Candidates from crystals of space group Cm that contain phosphorus with a target band gap

Candidates: 13 crystals of space group Cm that contain phosphorus. Target: a band gap of 0.61 eV, within 0.07 eV. Method r2SCAN, code GPAW, one candidate per run. Earlier calculations give the volume per atom of each candidate:

```json
[
  {"candidate": "AlGaInP3", "volume per atom (Å³)": 22.1},
  {"candidate": "Zn3Al3As2PS3", "volume per atom (Å³)": 20.8},
  {"candidate": "WMoAs2P2", "volume per atom (Å³)": 16.0},
  {"candidate": "Ta3Nb3As5P", "volume per atom (Å³)": 17.2},
  {"candidate": "In4As3P", "volume per atom (Å³)": 27.6},
  {"candidate": "LiPSe2", "volume per atom (Å³)": 20.7},
  {"candidate": "Na2Mg2SbP", "volume per atom (Å³)": 28.4},
  {"candidate": "Ta3Nb3AsP5", "volume per atom (Å³)": 16.1},
  {"candidate": "Al3In2As4P", "volume per atom (Å³)": 24.4},
  {"candidate": "Li2AsPS6", "volume per atom (Å³)": 21.6},
  {"candidate": "Nb2AsP", "volume per atom (Å³)": 16.8},
  {"candidate": "Al2Ga6As7P", "volume per atom (Å³)": 22.6},
  {"candidate": "WMoSbAsP2", "volume per atom (Å³)": 17.1}
]
```

Earlier results for crystals of space group Cm that contain phosphorus show that those with a larger volume per atom mostly have a larger band gap. This guides the choice. The search starts with Ta3Nb3As5P, which gives 0.00 eV. The result falls short of the target. Next is a crystal with a larger volume per atom, Zn3Al3As2PS3 (20.8 Å³), which gives 2.08 eV. Since the value is above the target, a candidate with a smaller volume per atom follows: LiPSe2, at 20.7 Å³. Result: 0.37 eV. After three runs, no match was found. The results so far and the rule that guided the search place the wanted volume per atom between 20.7 Å³ and 20.8 Å³, and no untried candidate falls in that range. The closest result was that of LiPSe2, at 0.37 eV.